Target: a mean nearest-neighbour distance of 2.58 Å, within 0.03 Å, among 12 crystals of space group R-3m. Candidates are computed one by one using HISS in the unnamed plane-wave code. Known values of the mean atomic mass for the candidates:

| candidate | mean atomic mass (u) |
|---|---|
| AlFeAu2O4 | 68 |
| InAuSe2 | 117 |
| FeCoRuGe | 72 |
| Ti5Al2C3 | 33 |
| NiAgO2 | 50 |
| Y2C | 63 |
| AlInAu2O4 | 75 |
| VSnO2 | 50 |
| VPbO2 | 73 |
| Lu3N2 | 111 |
| Sc3N2 | 33 |
| TaPd | 144 |

Following earlier results for crystals of space group R-3m, in which a higher mean atomic mass mostly came with a larger mean nearest-neighbour distance, the choice is made accordingly.

The first candidate is AlInAu2O4, with a mean nearest-neighbour distance of 2.04 Å. Too low. Next is TaPd, with the higher mean atomic mass of 144 u, giving 2.83 Å. A linear estimate from the last two results points to a mean atomic mass near 122 u, so we take InAuSe2 (117 u), the nearest remaining, and get 2.79 Å. Since the value is too high, we pick Lu3N2 with its lower mean atomic mass (111 u) and obtain 2.34 Å. The search ends without a match. The results so far and the search rule put the wanted mean atomic mass between 111 u and 117 u, and no untried candidate falls in that range. The closest result was that of InAuSe2, at 2.79 Å.